Among 12 crystals of space group I4_1/amd, one with a formation energy of −3.1586 eV/atom, within 0.0900 eV/atom, is sought. Candidates are calculated one at a time with PBE in VASP 6.6.1. Known values of volume per atom from earlier calculations:

```
candidate   volume per atom (Å³)
ZrSiO4                     11.20
YInN2                      13.98
YAlN2                      12.04
TiMnCuP                    13.14
Y3MnCo2                    19.62
SnO2                       14.23
ZrH2                       12.23
LaZn3Ni8                   13.36
YGaN2                      12.69
DyAl2Fe8Cu                 13.52
TaGaO4                     11.37
PrNi9Si2                   12.48
```

Earlier results for crystals of space group I4_1/amd show that those with a larger volume per atom mostly have a higher formation energy. This guides the choice.

The search starts with SnO2: −1.5858 eV/atom.

This is above the target. A candidate with a smaller volume per atom should help, and ZrSiO4 has one, at 11.20 Å³. Its result is −3.1490 eV/atom.

The search therefore ends here with the crystal sought.